We seek the strain along [100] under uniaxial stress at which Ba2TiSnO6 (P4/mmm) has a volume per atom of 13.518 Å³, to within 0.006 Å³, and we use rigid-ion Morse in LAMMPS to find it. Our calculations admit no settings other than -0.75, 0, +0.75 and +1.5 %.

We begin at +0.75 % and obtain 13.481 Å³. So far the value is too low. Given that stretching a crystal usually gives it more volume, the search turns to +1.5 %, where the calculation yields 13.521 Å³. That meets the target: at +1.5 % the value is 13.521 Å³, after two runs. The runs, interpolated, give 13.518 Å³ exactly at about +1.444 %.